Candidates among crystals of space group P-6m2 for a set density

Among 13 crystals of space group P-6m2, we look for one with a density of 8.949 g/cm³ ± 0.300 g/cm³. Candidates are calculated one by one with PBEsol in Quantum ESPRESSO.

Known values of mean atomic mass for all candidates:

```
candidate   mean atomic mass (u)
HfNbC2                     73.85
Sc2CO                      29.48
Na2LiSbO4                  29.83
La2ZnGaNi8                 73.54
ScAl2As3                   53.95
ZrTi                       69.55
Y2Nb2SeSN4                 53.07
V2CN                       31.98
CsPbHCO3                   57.30
Sc2MnSiN4                  28.62
Cu3SeS2                    55.62
CoNiRu2                    79.94
ScGaN2                     35.67
```

Earlier calculations on crystals of space group P-6m2 show mean atomic masses and densities rising mostly together: a higher mean atomic mass tends to come with a higher density. The search relies on this.

The first candidate is Sc2MnSiN4, with a density of 4.178 g/cm³. The value is too low. Moving to a higher mean atomic mass, we take ZrTi, whose mean atomic mass is 69.55 u, and obtain 5.904 g/cm³. To raise the value, the next choice has a higher mean atomic mass: CoNiRu2, with 79.94 u, giving 11.104 g/cm³. A straight line through the two latest results reaches the target at a mean atomic mass near 75.63 u. HfNbC2 has the closest mean atomic mass of the remaining crystals, 73.85 u, and yields 10.605 g/cm³. The result lies above the target. A crystal with a lower mean atomic mass comes next, La2ZnGaNi8 (73.54 u), and gives 8.506 g/cm³. The search ends without a match. Based on the results so far and the rule guiding the search, the wanted crystal should have a mean atomic mass between 73.54 u and 73.85 u, but none of the untried candidates falls in that range. The closest result was that of La2ZnGaNi8, at 8.506 g/cm³.